For 13 films with (010) faces, the task is to find one whose electron affinity equals 4.2 eV within 0.1 eV, by calculating the electron affinity of single candidates in GPAW 26.7.0 with PBEsol. Values of band gap from earlier calculations are given for all candidates in the following table.

```
candidate,crystal structure,film,band gap (eV)
ScInCu2O4(010),C2/m,6.5 Å,0.9
Cs2HfS3(010),P2_1/m,5.8 Å,1.8
BaSeS(010),Cc,9.6 Å,1.4
Ge4Sn2Te3Se3(010),Cm,18.8 Å,0.3
AlGa5P6(010),Cm,17.3 Å,1.0
Ru2Te3Se(010),–,"13 Å, Se at the surface",0.2
BiF3(010),Pnma,3.6 Å,4.2
GaIn2P3(010),Imm2,12.1 Å,1.2
Li2AgCl3(010),Immm,13.1 Å,2.8
Ge7C(010),Cm,3.8 Å,0.6
Al4GaAs5(010),Cm,6.0 Å,0.2
AlIn4As2P3(010),Cm,4.2 Å,1.7
AlGaIn2As4(010),Cm,4.2 Å,1.6
```

For films with (010) faces, earlier results indicate that the electron affinity is mostly smaller where the band gap is larger. The candidates are chosen on this basis.

Ru2Te3Se(010) was calculated first and yielded 4.7 eV. Since the value was above the target, ScInCu2O4(010) was tried next, with a larger band gap of 0.9 eV. The result was 3.7 eV. A straight line through the last two results put the target at a band gap of about 0.6 eV. Of the remaining candidates, Ge7C(010) came nearest (0.6 eV) and gave 4.3 eV. The result lies within the tolerance, and the crystal is taken as the one that was looked for.